**Search over thickness of a film with (001) faces for a target mean nearest-neighbour distance in NiAu (C2/m)**

We have been determining, by calculation with EAM in LAMMPS, which thickness of a film with (001) faces gives NiAu (C2/m) a mean nearest-neighbour distance of 2.581 Å to within 0.001 Å. The calculations could only be carried out at 4.3, 8.6, 12.9 and 17.1 Å, so the answer has to be read from these settings.

Our starting point was 4.3 Å, where the calculation gave 2.572 Å. Since the first result was too low and had come from a setting at the edge of the range, every remaining candidate lay on a single side of it. The search moved to 12.9 Å, and this run gave 2.584 Å. The runs at 4.3 Å and 12.9 Å enclose the target, and a run at 8.6 Å, between the two, gave 2.582 Å. The result matches the target of 2.581 Å within the tolerance, and with three runs made the search was finished.